Of 9 point defects in crystals that contain phosphorus, one with a maximum gap near the Fermi level of 0.936 eV, within 0.050 eV, is sought. Each candidate is calculated in turn with PBE in Quantum ESPRESSO 7.5. Values of distance to the site's neighbours from earlier calculations are as follows.

| candidate | crystal structure | defect | mean distance to neighbours (Å) |
|---|---|---|---|
| Al2B3PN4 | Imm2 | 16.7% Si | 1.827 |
| Na2ScPCO7 | P2_1/m | As-doped, cell of 48 atoms | 1.724 |
| Li3LaSbP | P3m1 | 8.33% Mg | 2.932 |
| Al3GaP2N2 | Pm | Sb-doped, cell of 32 atoms | 2.542 |
| LaZnPO | P4/nmm | Al-doped, −2.4% biaxial strain in the (001) plane, cell of 32 atoms | 2.626 |
| AlP | zinc blende | Cd-doped, cell of 54 atoms | 2.534 |
| P | – | 3.12% Sb, sheet | 2.570 |
| GaAlP2 | Cm | 25% Zn | 2.373 |
| Al4GaP5 | R3m | In-doped, cell of 30 atoms | 2.536 |

In earlier results for point defects in crystals that contain phosphorus, the maximum gap near the Fermi level is mostly smaller where the distance to the site's neighbours is larger. This is used to select among the candidates.

For Cd-doped AlP, the first candidate, the maximum gap near the Fermi level is 1.471 eV.

The result exceeds the target. Next: Al-doped LaZnPO, whose distance to the site's neighbours is larger (2.626 Å). Result: 0.762 eV.

The linear estimate for the distance to the site's neighbours is about 2.603 Å, and of the remaining candidates P with 3.12% Sb comes nearest, with 2.570 Å. It gives 0.912 eV.

This meets the target of 0.936 eV, so the search ends with this crystal.